I search 11 crystals that contain carbon for a formation energy of 0.66 eV/atom, within 0.04 eV/atom, calculating each candidate in turn with PBEsol in VASP. I list below the known volume per atom of the candidates, as obtained in earlier calculations.

| candidate | structure | volume per atom (Å³) |
|---|---|---|
| Ta4C3 | R-3m | 12.1 |
| Ca3Mg5C16 | Fmmm | 14.3 |
| CdSe3C | R-3c | 22.9 |
| Mg2MoC2F | P-6m2 | 12.1 |
| ZrTa4W3C8 | R3m | 10.9 |
| HfTiC | Cmmm | 14.4 |
| Nb2CN | P3m1 | 13.3 |
| Ta2NbSiC2 | P-3m1 | 12.9 |
| Ti4NbC2N3 | R3m | 9.8 |
| BaPd2SeC | P4mm | 18.9 |
| Ge2PbC | R3m | 20.6 |

For crystals that contain carbon, earlier results link a larger volume per atom to a higher formation energy in most cases. I pick candidates with this in mind.

I start with Mg2MoC2F, which gives -0.64 eV/atom.

That is too low, so I take a crystal with a larger volume per atom next: Ge2PbC, whose volume per atom is 20.6 Å³. It gives 0.69 eV/atom.

With this crystal the search is complete after two runs.